Progress report: searching crystals of three elements for a chosen Debye temperature

The question is which of 10 crystals of three elements has a Debye temperature of 233 K, within 10 K. We calculate the Debye temperature with PBE in VASP 6.6.1, one candidate at a time.

The table below lists the volume per atom of each candidate, taken from earlier calculations.

```
candidate         structure  volume per atom (Å³)
Mg3ZnO4               Pm-3m                  9.75
Al2RhIr              P4/mmm                 13.62
YPdBi          half-Heusler                 25.40
MnTlF3     cubic perovskite                 15.93
GaCd3N                Pm-3m                 20.14
ZrGeN2                 R-3m                 13.11
ZrSO                  P2_13                 15.80
Ga3As2P               I-4m2                 22.73
Sn4AsP3               Pm-3m                 22.56
Hf2P2S                P-3m1                 19.21
```

For crystals of three elements, previous results suggest that the volume per atom and the Debye temperature tend to move in opposite directions: a larger volume per atom mostly means a lower Debye temperature. The search makes use of this. For the first candidate, GaCd3N, the result is 163 K. Too low. We therefore moved to a smaller volume per atom and took Hf2P2S, with 19.21 Å³. It yields 235 K. This is within the tolerance, so this crystal is the one sought.